Among 12 crystals of space group Imm2, we seek one whose formation energy equals -0.5634 eV/atom within 0.1000 eV/atom, evaluating the candidates one after another with r2SCAN in the unnamed code.

The mean nearest-neighbour distance of each candidate is known from earlier calculations and is listed in the following table.

```
candidate   mean nearest-neighbour distance (Å)
GeSb2Te3Se                                 2.76
W4SiGe5                                    2.52
Al2W2S7O                                   2.14
LuYAl2O6                                   1.95
HfTaMoC3                                   2.22
CaHf2PbO6                                  2.15
GaIn2P3                                    2.43
Al2GaB2As5                                 2.29
CoNiRuSi6                                  2.32
Al2In3As5                                  2.51
PdRh7Mo                                    2.64
ZrNb2CN2                                   2.21
```

The choice of candidates was guided by earlier results for crystals of space group Imm2, in which a larger mean nearest-neighbour distance mostly came with a higher formation energy. We begin with Al2GaB2As5, which gives -0.2115 eV/atom. The value exceeds the target, so the next candidate has a smaller mean nearest-neighbour distance. This is ZrNb2CN2, with 2.21 Å, and it gives -1.2465 eV/atom. Following a linear estimate of about 2.26 Å for the mean nearest-neighbour distance, we choose HfTaMoC3, the closest remaining candidate at 2.22 Å, and obtain -0.6108 eV/atom. That places it within the tolerance, and the search concludes after three runs.